The task: find one of 12 gold-doped crystals whose change in volume per atom is 1.379 %, within 0.070 %. We calculate candidates one by one with PBEsol in GPAW 26.7.0. Earlier calculations give the distance to the site's neighbours of each candidate. The table lists them.

```json
[
  {"candidate": "Cu", "crystal structure": "fcc", "defect": "Au-doped, cell of 27 atoms", "mean distance to neighbours (Å)": 2.60},
  {"candidate": "Cu2HgGeS4", "crystal structure": "I-42m", "defect": "Au-doped, cell of 32 atoms", "mean distance to neighbours (Å)": 2.47},
  {"candidate": "AlRu", "crystal structure": "P4/mmm", "defect": "Au-doped, +3% biaxial strain in the (001) plane, cell of 32 atoms", "mean distance to neighbours (Å)": 2.83},
  {"candidate": "ZnGa2S4", "crystal structure": "P-42m", "defect": "Au-doped, cell of 28 atoms", "mean distance to neighbours (Å)": 2.44},
  {"candidate": "SrZn13", "crystal structure": "Fm-3c", "defect": "Au-doped, cell of 28 atoms", "mean distance to neighbours (Å)": 2.67},
  {"candidate": "TiPd2MoSi4", "crystal structure": "P4/mmm", "defect": "Au-doped, cell of 32 atoms", "mean distance to neighbours (Å)": 2.86},
  {"candidate": "Ru", "crystal structure": "fcc", "defect": "Au-doped, cell of 27 atoms", "mean distance to neighbours (Å)": 2.73},
  {"candidate": "PtIrMo6", "crystal structure": "Pm-3", "defect": "Au-doped, cell of 32 atoms", "mean distance to neighbours (Å)": 2.79},
  {"candidate": "NiSi3P4", "crystal structure": "I-42m", "defect": "Au-doped, cell of 32 atoms", "mean distance to neighbours (Å)": 2.36},
  {"candidate": "ZnCu2GeTe4", "crystal structure": "I-42m", "defect": "Au-doped, cell of 32 atoms", "mean distance to neighbours (Å)": 2.68},
  {"candidate": "PtRu2", "crystal structure": "R32", "defect": "Au-doped, cell of 24 atoms", "mean distance to neighbours (Å)": 2.75},
  {"candidate": "SiS2", "crystal structure": "I-42d", "defect": "Au-doped, cell of 24 atoms", "mean distance to neighbours (Å)": 2.36}
]
```

For gold-doped crystals, earlier results link the two properties: when the distance to the site's neighbours is larger, the change in volume per atom is mostly smaller. We choose candidates with this in mind.

We start with Au-doped NiSi3P4. The result is 1.930 %.

Above the target. Next comes Au-doped Cu2HgGeS4, with a larger distance to the site's neighbours of 2.47 Å. It gives −0.933 %.

Too low. Au-doped ZnGa2S4 has a smaller distance to the site's neighbours, 2.44 Å. Its result is 1.383 %.

This is the crystal we are looking for, so the search ends.